**Volume per atom of CoNi7Si4Ge4 (Pm) as a function of biaxial strain in the (010) plane**

A series of PBEsol calculations with VASP was used to identify the biaxial strain in the (010) plane at which the volume per atom of CoNi7Si4Ge4 (Pm) comes to 12.475 Å³, within 0.009 Å³. Calculations are available only at the following settings: -2, -1, 0, +1 and +2 %.

An initial calculation at 0 % yields 12.416 Å³.

Because stretching a crystal usually gives it more volume, a value that is too low indicates on which side the target lies. The next run was therefore made at +1 % and yielded 12.450 Å³.

From a linear estimate based on the last two runs, the target should be reached near +1.7 %. The run at +2 %, the nearest available setting, gives 12.472 Å³.

This lies within the tolerance of the target value, and the search therefore stops here.